# Adjusting the shear strain between [0001] and [1-100] to obtain the required Fermi velocity in WN (wurtzite)

For WN (wurtzite), the shear strain between [0001] and [1-100] is sought at which the Fermi velocity equals 3.79 ×10⁵ m/s within 0.01 ×10⁵ m/s. The search uses PBE as implemented in GPAW 26.7.0. Prior to these calculations, all structures had been relaxed using r2SCAN. Runs may be carried out at 0, +1.5, +3 and +4.5 %, and at no other settings.

The search begins at +4.5 %, where the value is 3.69 ×10⁵ m/s.

Next is +3 %, which gives 3.79 ×10⁵ m/s. It was chosen because the first run, at an extreme of the range, gave a value below the target, so only one side of the range was left to search. The result is within tolerance, which concludes the search.